The question is at what share of Nb replaced by Ta the mean nearest-neighbour distance of Nb6HgSn (Pm-3) reaches 2.714 Å, to within 0.002 Å. It is answered by calculations with SevenNet-l3i5 in SevenNet. For reference, the available settings are 0, 33.3, 50, 83.3 and 100 %, and no others.

First run at 83.3 %: 2.723 Å. As the value is too high and a single run gives no direction, the next run is at 50 %. It comes out at 2.721 Å. The value moved towards the target without reaching it, so we go further, to 33.3 %, and get 2.719 Å. Right direction, too short a step. Moving on to 0 % gives 2.711 Å. Closing this one unmatched. 0 % is the closest result (2.711 Å), but like its neighbour it sits outside the tolerance. Since 2.714 Å lies between the results for 0 % and 33.3 %, a straight-line estimate puts it at about 12 %.